**Search for the thickness of a film with (11-20) faces that yields a specified mean nearest-neighbour distance in CoAgO2 (R-3m)**

The aim is to identify the thickness of a film with (11-20) faces for which the mean nearest-neighbour distance of CoAgO2 (R-3m) equals 1.906 Å to within 0.001 Å. This is addressed by calculations with UPET 0.3.1 at the PET-OMAD-S level. The set of settings for which runs are possible is limited to 4.3, 5.7, 7.1 and 8.5 Å.

The first calculation, at 5.7 Å, gives 1.889 Å. The result falls short of the target. The direction of change cannot be inferred from one run alone, so a second run is made at 7.1 Å. It gives 1.902 Å. The target has not yet been reached in the direction taken, and the search is continued at 8.5 Å, where 1.906 Å is obtained. The result therefore agrees with the target of 1.906 Å within the tolerance, so no further runs were made. In total, three runs were required.